## Finding a crystal with a given band gap among crystals of space group P6_3mc

This search goes through 8 crystals of space group P6_3mc to find one with a band gap of 0.717 eV, within 0.080 eV. Candidates are calculated one by one with PBEsol+D3(BJ), using GPAW. The structures used here are not relaxed with the same method. They were relaxed earlier with PBE. We already know the mean atomic mass of each candidate. These values are listed here.

| candidate | mean atomic mass (u) |
|---|---|
| ZnSe | 72 |
| ZnS | 49 |
| Ga2InN3 | 49 |
| Ga2InSb3 | 103 |
| SiC | 20 |
| Ga2InAs3 | 80 |
| ZnTe | 96 |
| ZnO | 41 |

Among crystals of space group P6_3mc, a higher mean atomic mass mostly goes with a smaller band gap, as earlier results show. We use this to choose among the candidates.

We start with Ga2InAs3, which gives 0.000 eV. To raise the result, we choose a lower mean atomic mass. The candidate ZnS (49 u) gives 1.909 eV. Linear estimate from the last two results: mean atomic mass about 68 u. The nearest remaining candidate, ZnSe at 72 u, gives 1.078 eV. The search stops after three runs without a result. According to the results so far and the guiding rule, the mean atomic mass of the wanted crystal should lie between 72 u and 80 u. No candidate left untried lies within this interval. The closest value came from ZnSe: 1.078 eV.